We want the strain along [010] under uniaxial stress that brings the density of W3Si5Ge (Cm) to 10.343 g/cm³. A deviation of up to 0.020 g/cm³ is accepted. The runs use LDA, in VASP. The available settings are -1.5, 0, +1.5 and +3 %. No others can be run.

To begin, we take 0 %. This yields 10.455 g/cm³. The result so far is too high. Physics gives a guide here: stretching a crystal usually lowers its density. Following it, we choose +3 % and obtain 10.232 g/cm³. On a straight line through the last two results, the target lies at about +1.5 %. At +1.5 %, the nearest available setting, we get 10.343 g/cm³. This meets the target of 10.343 g/cm³. We stop here.

The runs above are summarised in the table that follows, in the order in which they were made.

| strain (%) | density (g/cm³) |
|---|---|
| 0 | 10.455 |
| 3 | 10.232 |
| 1.5 | 10.343 |